This search runs through 10 crystals of space group P6_3/mmc one at a time, calculating the elastic constant C44 with r2SCAN in GPAW, until one gives 32.46 GPa within 2.00 GPa.

Earlier calculations give the mean nearest-neighbour distance of each candidate:

| candidate | mean nearest-neighbour distance (Å) |
|---|---|
| CsLiS | 2.853 |
| KLiS | 2.716 |
| Si | 2.355 |
| NaLiS | 2.580 |
| MoB2 | 1.946 |
| RbLiS | 2.782 |
| Na3Sb | 3.118 |
| Al | 2.822 |
| NaAuTe | 2.940 |
| NaAuSe | 2.796 |

Previous results on crystals of space group P6_3/mmc indicate that the elastic constant C44 is mostly lower when the mean nearest-neighbour distance is larger. This trend directs the search.

First, Na3Sb is calculated. Result: 9.36 GPa.

Too low. A crystal with a smaller mean nearest-neighbour distance is chosen, NaAuTe (2.940 Å), and gives 5.76 GPa.

Contrary to the rule of thumb, NaAuTe lies further from the target. Factors other than the mean nearest-neighbour distance play a part. The search goes on. Since the value is below the target, the search moves to a smaller mean nearest-neighbour distance. Al, at 2.822 Å, yields 33.64 GPa.

This crystal is the one sought, and the search stops after three runs.